We want the biaxial strain in the (10-10) plane at which HfSi4GeN8 (R3m) has a minimum direct gap of 1.300 eV, give or take 0.008 eV. I used LDA in VASP to find it. The runs are limited to -3, -2, -1 and 0 %.

The first run, at −1 %, gives 1.423 eV.

That lies above the target. A second run at 0 % was needed to find the direction. It gives 1.458 eV.

Wrong direction. At −3 %, on the other side, the result is 1.299 eV.

That result meets the target within the tolerance. No further runs are needed.

An interpolation between the runs places exactly 1.300 eV near −2.98 %.